Crystals of space group P-6m2 that contain phosphorus: screening for a target mean nearest-neighbour distance

Our aim is a crystal with a mean nearest-neighbour distance of 2.262 Å, within 0.030 Å, among 12 crystals of space group P-6m2 that contain phosphorus. We calculate candidates one after the other with PBEsol in SIESTA.

Each candidate comes with a known mean atomic mass, listed below.

| candidate | mean atomic mass (u) |
|---|---|
| Cs2TiPCl | 76.0 |
| Sr2Y2P2C | 61.0 |
| ZrGaP2F | 48.4 |
| Al2AsP | 40.0 |
| Cd2Cu2AsP | 76.3 |
| Mg2MoP2F | 37.6 |
| BaPbP | 125.2 |
| Ba2Cu2AsP | 84.6 |
| HfGaP2F | 65.8 |
| RbBa2PCl2 | 77.0 |
| SrPbP | 108.6 |
| Ca2Cu2AsP | 52.2 |

Earlier results for crystals of space group P-6m2 that contain phosphorus show that those with a higher mean atomic mass mostly have a larger mean nearest-neighbour distance, and this guides the choice.

1. The search begins with BaPbP. Its mean nearest-neighbour distance is 3.091 Å.
2. To bring the value down, we take Sr2Y2P2C, a crystal with a lower mean atomic mass of 61.0 u. The result is 2.728 Å.
3. The last value lies above the target, so the next candidate needs a lower mean atomic mass. We choose Mg2MoP2F (37.6 u), which gives 2.181 Å.
4. By linear estimate from the last two results, the target lies near a mean atomic mass of 41.1 u. The closest remaining candidate, Al2AsP at 40.0 u, gives 2.564 Å.

The search ends without a match. The results so far and the rule that guides the search place the wanted crystal at a mean atomic mass between 37.6 u and 40.0 u, but none of the untried candidates falls in that range. The closest result is that of Mg2MoP2F, at 2.181 Å.